Searching single layers for a target ionisation energy

Which of 10 single layers has an ionisation energy of 6.501 eV, within 0.200 eV? We answer this one candidate at a time. Each calculation uses HSEsol in VASP 6.6.1. The geometry of each crystal was first relaxed with PBE+D3(BJ). The band gaps below are taken from earlier calculations, one per candidate.

\begin{tabular}{lr}
\hline
candidate & band gap (eV) \\
\hline
ScInS3 & 1.460 \\
NiO2 & 2.845 \\
Sb2TeSe2 & 1.210 \\
GeSn3Se8 & 1.006 \\
CdHgCl4 & 3.955 \\
CaCdBr4 & 4.538 \\
MoS2 & 2.412 \\
TiCdCl6 & 3.325 \\
CdF2 & 5.840 \\
TiS3 & 1.102 \\
\hline
\end{tabular}

We limit the rule to single layers. For these, earlier results show that a larger band gap mostly means a higher ionisation energy. The next candidate is chosen accordingly.

1. CdHgCl4 is calculated first. Its ionisation energy is 8.630 eV.
2. This is too high. So a crystal with a smaller band gap comes next. That is ScInS3, with a band gap of 1.460 eV. It gives 7.116 eV.
3. The value is too high. We choose GeSn3Se8, whose band gap is smaller, at 1.006 eV. It returns 6.426 eV.

This crystal meets the target of 6.501 eV. The search stops here.